Finding the biaxial strain in the (110) plane that gives SrF2 (fluorite) a chosen minimum direct gap

The question is this. At what biaxial strain in the (110) plane does the minimum direct gap of SrF2 (fluorite) reach 7.013 eV, within 0.005 eV? We answer it with PBEsol calculations in the unnamed code. The available settings are -0.5, 0, +0.5 and +1 %. No others can be run.

We start at 0 %. The result is 7.002 eV. The result lies below the target, and one run gives no direction. So we also run at -0.5 %, which gives 7.015 eV. That is close enough to 7.013 eV. The search stops after two runs. Between the runs, interpolation gives about -0.423 % for exactly 7.013 eV.